# Finding the strain along [010] under uniaxial stress at which GeSn3O8 (Immm) has the desired density

This search concerns GeSn3O8 (Immm): which strain along [010] under uniaxial stress brings its density to 6.84 g/cm³, within 0.01 g/cm³? Each run is a calculation with PET-MAD-S 1.6 in UPET 0.3.1. The available settings are limited to -1.5, -0.75, 0, +0.75 and +1.5 %, and no runs can be made at other values.

The first run, at 0 %, gives 6.76 g/cm³. The value obtained is too low. Physically, stretching a crystal usually lowers its density. The search accordingly proceeds to −1.5 %, with a result of 6.83 g/cm³. The target is 6.84 g/cm³, and this result falls within the tolerance. The search ends after two runs.